**Films that contain titanium and their work functions: finding the one we needed**

We had 9 films that contain titanium and wanted one with a work function of 3.967 eV, give or take 0.090 eV. Each candidate took its own r2SCAN calculation in the unnamed code, one after the other. From earlier calculations we already had the mean nearest-neighbour distance of each candidate, listed below.

```
candidate,crystal structure,film,mean nearest-neighbour distance (Å)
TiPt3(111),Cu3Au type,6.8 Å,2.7019
TiVSi4(010),Amm2,8.7 Å,2.4459
Ti2Mo2CN(100),I-4m2,6.4 Å,2.0070
TiNbSi4(010),Amm2,3.5 Å,2.4325
TiSi(001),Pnma,5.0 Å,2.4581
LaTiO3(100),Pnma,5.6 Å,2.0070
Ti3Al2Mo(10-10),P-3m1,15.4 Å,2.6761
HfTiNbN3(010),Imm2,6.5 Å,2.1136
TiAl2(100),Cmmm,9.8 Å,2.7350
```

Earlier results for films that contain titanium showed that those with a larger mean nearest-neighbour distance mostly had a larger work function. We used that to guide the choice.

We picked HfTiNbN3(010) to start with, and it came out at 2.394 eV. To bring the value up, the next pick had a larger mean nearest-neighbour distance. It was Ti3Al2Mo(10-10), whose mean nearest-neighbour distance was 2.6761 Å, and the result was 3.984 eV. That matched the target of 3.967 eV, and the search ended after two runs.